Among 9 crystals of two elements, one with a density of 7.260 g/cm³ within 0.300 g/cm³ is searched for. Each candidate is calculated in turn with PET-OMAD-S using UPET.

For each candidate, the known mean atomic mass is given in the following table.

| candidate | structure | mean atomic mass (u) |
|---|---|---|
| Al3Cu | C2/m | 36.12 |
| PtIr3 | Cu3Au type | 192.94 |
| Mg3Be | P6_3/mmc | 20.48 |
| GeO2 | I-42d | 34.88 |
| SiO2 | P4_32_12 | 20.03 |
| BaC2 | R-3m | 53.78 |
| BaTl2 | P6_3/mmc | 182.03 |
| Mg3Ag5 | C222 | 76.53 |
| Ti3Ir | Pm-3n | 83.96 |

The choice is guided by a trend seen in earlier results for crystals of two elements: the mean atomic mass and the density mostly rise together.

1. The search starts with BaC2, for which 4.816 g/cm³ is obtained.
2. Too low. A higher mean atomic mass is chosen next, that of Mg3Ag5 (76.53 u), which yields 7.351 g/cm³.

The search among the crystals ends here, since this one fulfils the condition.